Selection of films that contain silicon by surface energy

Which of 11 films that contain silicon has a surface energy of 1.770 J/m², to within 0.090 J/m²? To answer this, the surface energy is calculated for individual candidates in turn, using PBEsol in SIESTA 5.4.2. The table below lists the mean nearest-neighbour distance of each candidate, as known from earlier calculations.

\begin{tabular}{lrrr}
\hline
candidate & crystal structure & film & mean nearest-neighbour distance (Å) \\
\hline
SrCdSi3(100) & I4mm & 9.3 Å & 2.63 \\
Ba2Si(111) & antifluorite & 9.3 Å & 3.40 \\
SrAl2Si2(11-20) & P-3m1 & 4.2 Å & 2.60 \\
ZrTiSiGe(001) & P2\_1/m & 13.6 Å & 2.55 \\
Si3N4(0001) & P6\_3/m & 4.4 Å & 1.68 \\
TiPtSi2(100) & Pmn2\_1 & 4.0 Å & 2.46 \\
Sr2Si(010) & Pnma & 5.2 Å & 3.01 \\
Ti2ZnSi(110) & Pmmm & 4.5 Å & 2.63 \\
TiNiSi2(001) & Pmmn & 4.8 Å & 2.36 \\
Pt2SiSn(100) & Pmn2\_1 & 7.2 Å & 2.45 \\
NiPtSi2(110) & P4mm & 4.6 Å & 2.34 \\
\hline
\end{tabular}

The selection relies on a trend seen in earlier results for films that contain silicon: those with a larger mean nearest-neighbour distance mostly have a lower surface energy.

The initial candidate is ZrTiSiGe(001), which gives 2.777 J/m². To lower the result, the next crystal has a larger mean nearest-neighbour distance: Sr2Si(010), at 3.01 Å. Its calculation gives 0.637 J/m². With the result too low, a candidate with a smaller mean nearest-neighbour distance is selected, namely SrAl2Si2(11-20) at 2.60 Å. It yields 0.961 J/m². After three runs, no untried candidate lies within the expected range of mean nearest-neighbour distance, which runs from 2.55 Å to 2.60 Å. The nearest value recorded was 0.961 J/m², for SrAl2Si2(11-20). The search therefore ends here without a result.